**Finding a target band gap among crystals that contain boron**

Among 15 crystals that contain boron, which one comes to a band gap of 1.220 eV, within 0.100 eV? To find out, r2SCAN+rVV10 calculations are run in VASP 6.6.1, one crystal at a time. The crystal structures were relaxed beforehand with rev-vdW-DF2, a different method from the one used for these values. We already have the mean atomic mass for all candidates, as listed here.

```
candidate,structure,mean atomic mass (u)
AlBSb2,C2/m,70.3
AlB2P3,Cmcm,23.6
ScAlB2N4,P3m1,18.7
AlB5N6,Amm2,13.8
CoBN2,P-6m2,24.4
MnBN2,P-6m2,23.4
AlBAsN,P3m1,31.7
Al3B5As8,Pm,45.9
Sc2B3N5,Fmm2,19.2
AlB5N6,Pm,13.8
LiSn2B4,Amm2,41.1
ScBN2,P3m1,20.9
BN,rock salt,12.4
Ga3In2BN6,P-6,44.5
B2SbN,C2/m,39.3
```

The choice is guided by a trend seen earlier for crystals that contain boron. Those with a higher mean atomic mass mostly show a smaller band gap.

1. The first candidate is MnBN2, with a band gap of 0.000 eV.
2. The result is too low. We move to a crystal with a lower mean atomic mass, BN (12.4 u), which gives 1.227 eV.

That matches the target 1.220 eV within the tolerance, and the search ends after two runs.